We seek, among 13 crystals of space group P-4m2 that contain antimony, one whose maximum zone-centre phonon frequency without LO shift is 276 cm⁻¹ within 4 cm⁻¹, calculating the maximum zone-centre phonon frequency without LO shift of one candidate at a time with PBEsol in VASP. For each candidate, the bulk modulus is already available from earlier calculations:

```
candidate    bulk modulus (GPa)
InNiSb2                    54.4
In4Sb3As                   45.5
Al4Sb3As                   57.5
ZrTiCo2Sb2                152.1
In4Sb3N                    53.6
Al2Ga2Sb3As                55.9
Al2Ga2SbAs3                65.0
In2SbP                     52.2
In4Sb3P                    47.0
Ga2SbP                     64.5
Al3GaSb2As2                61.7
B2SbP                     131.9
Al2Ga2Sb3P                 58.2
```

Among crystals of space group P-4m2 that contain antimony, a higher bulk modulus has mostly gone with a higher maximum zone-centre phonon frequency without LO shift in earlier results. The choice of candidate follows this trend. Starting with In4Sb3P, the maximum zone-centre phonon frequency without LO shift comes out as 271 cm⁻¹. The result falls short of the target. Next: In2SbP, whose bulk modulus is higher (52.2 GPa). Result: 275 cm⁻¹. The target is 276 cm⁻¹, and this crystal meets it. Total: two runs.